Question: which pressure brings the volume per atom of TiSnS4 (P-3m1) to 19.750 Å³, within 0.070 Å³? We use PET-MAD-S 1.6+D3(BJ) calculations in UPET 0.3.1 to find out. The available settings are 0, 1, 2 and 3 GPa. No other values can be used.

The first run is at 0 GPa. It gives 21.070 Å³.

The value so far is too high. Since pressure lowers the volume per atom, we move to 1 GPa. It gives 20.521 Å³.

A straight line through the last two points crosses the target near 2.4 GPa. The closest setting we can run is 2 GPa. It gives 20.078 Å³.

We draw a straight line through the last two results. It meets the target at about 2.7 GPa. We run at 3 GPa, the closest setting we have, and get 19.701 Å³.

This lies within the tolerance. The search took four runs.